### Finding the biaxial strain in the (0001) plane that gives SiSn (R3m) the wanted density

At which biaxial strain in the (0001) plane does the density of SiSn (R3m) reach 4.53 g/cm³, within 0.01 g/cm³? To answer this I ran calculations with PBE in CP2K 2026.2. Please keep in mind that the runs are restricted to -3, -2, -1 and 0 %.

The calculation at 0 %, the first of the series, gave 4.31 g/cm³. It is known that stretching a crystal usually lowers its density. As the value was too low, the next run used -2 %, and the result was 4.46 g/cm³.

A linear estimate from the last two runs places the target at about -2.9 %. I ran the nearest available setting, -3 %, and obtained 4.53 g/cm³. With this result the target is met within the tolerance, after three runs.